## Which of the crystals of three elements has the wanted density

Among 9 crystals of three elements, we look for a density of 3.882 g/cm³, within 0.400 g/cm³. Calculations with PBEsol in VASP handle one candidate at a time. For every candidate, the mean atomic mass is already known:

```
candidate          mean atomic mass (u)
Ba2TiO4 (P4/mmm)                     55
GaAl3N4 (P-43m)                      26
Ti3RuO8 (Cmmm)                       31
GaIn3P4 (P-43m)                      67
LaNi2P2 (I4/mmm)                     64
CaCu2Cl4 (I4/mmm)                    44
LaIr3B2 (P6/mmm)                    123
K4InP2 (R-3m)                        48
TaPt2N3 (Cmmm)                      102
```

For crystals of three elements, the mean atomic mass and the density tend to rise together. Earlier results show that a higher mean atomic mass mostly means a higher density. The search follows that hint.

1. The first calculation is for LaNi2P2. It yields 7.103 g/cm³.
2. This is above the target. A candidate with a lower mean atomic mass should help, and CaCu2Cl4 has one, at 44 u. Its result is 3.646 g/cm³.

The result for CaCu2Cl4 is 3.646 g/cm³, which meets the target of 3.882 g/cm³. The search needed two runs.